Goal: find which of 11 crystals that contain carbon comes to a transverse speed of sound of 8.358 km/s, within 0.200 km/s. I ran PBE in GPAW, one candidate after another. The table below gives the volume per atom of each candidate, taken from earlier calculations.

| candidate | structure | volume per atom (Å³) |
|---|---|---|
| Si2CO6 | C2 | 10.7 |
| GeC7 | P-43m | 7.3 |
| Si2Ge5C | P-42m | 19.8 |
| TaWC2 | P4/mmm | 10.8 |
| Co3PbC | Pm-3m | 11.9 |
| SiGeC6 | P-4m2 | 8.4 |
| Al2CS | P3m1 | 15.8 |
| TiSiC2 | P6_3mc | 11.9 |
| TaMo3C4 | Pm-3m | 10.6 |
| SiSn3C4 | P-43m | 14.7 |
| Ca6SiCO2 | Fm-3m | 20.0 |

In earlier results for crystals that contain carbon, the transverse speed of sound is mostly lower when the volume per atom is larger. This trend guides the choice. The first candidate is SiGeC6, and its transverse speed of sound comes out as 7.503 km/s. That is too low, so next is a crystal with a smaller volume per atom: GeC7, with 7.3 Å³. It gives 8.253 km/s. This crystal fits the target within the tolerance, and I stopped the search after two runs.